The search covers 16 point defects in crystals that contain scandium, with a target defect formation energy of −2.8 eV and a tolerance of 0.5 eV. Calculations are made with r2SCAN in VASP, one candidate at a time.

For each candidate, the outward shift of the neighbours from previous calculations is shown in the table below.

```
candidate  crystal structure                                             defect  mean outward shift of neighbours (Å)
YSc5N6                  P2/m   Y-on-Sc antisite (site 2 of 3), cell of 24 atoms                                  0.06
YSc4GaN6                P2/m          N vacancy (site 3 of 4), cell of 23 atoms                                  0.07
ScInN2                  Amm2         Sc vacancy (site 2 of 3), cell of 23 atoms                                  0.14
Sc6ZnGeN8              P-42m  Zn-on-Sc antisite (site 3 of 3), cell of 32 atoms                                 −0.04
Sc2BC2                I4/mmm                        C vacancy, cell of 24 atoms                                  0.05
ScAlInN3                P3m1                Al-on-In antisite, cell of 24 atoms                                 −0.12
ScAlO3                   R32                Sc-on-Al antisite, cell of 40 atoms                                  0.13
YSc2N3                  C2/m          N vacancy (site 3 of 4), cell of 23 atoms                                  0.06
YScTa2O8                  P2         Ta vacancy (site 2 of 2), cell of 23 atoms                                  0.28
ScAlN2                    Cm         Sc vacancy (site 3 of 3), cell of 35 atoms                                  0.11
ScInO3                   R-3                In-on-Sc antisite, cell of 40 atoms                                  0.05
ScAlIn2O6                 R3  Al-on-In antisite (site 2 of 2), cell of 40 atoms                                 −0.18
YSc2AlN4                C2/m                       Sc vacancy, cell of 31 atoms                                  0.17
Sc2CO                   R-3m                        O vacancy, cell of 27 atoms                                  0.05
Sc3ZrN4                Pm-3m                       Sc vacancy, cell of 31 atoms                                  0.11
Sc7AlN8                 P2/m          N vacancy (site 1 of 4), cell of 31 atoms                                  0.06
```

Earlier results for point defects in crystals that contain scandium show that those with a larger outward shift of the neighbours mostly have a higher defect formation energy. This is used to guide the choice of candidates.

A defect formation energy of 2.2 eV is obtained for the C vacancy in Sc2BC2, the first candidate.

Too high. A smaller outward shift of the neighbours is chosen next, that of the Zn-on-Sc antisite in Sc6ZnGeN8 (−0.04 Å), which yields 5.2 eV.

The result for the Zn-on-Sc antisite in Sc6ZnGeN8 moved away from the target, against the rule of thumb, so the outward shift of the neighbours is not all that counts. The search is continued. Since the value is too high, the Al-on-In antisite in ScAlIn2O6 is calculated next for its smaller outward shift of the neighbours of −0.18 Å. The result is −3.1 eV.

The search among the crystals ends here, since this one fulfils the condition.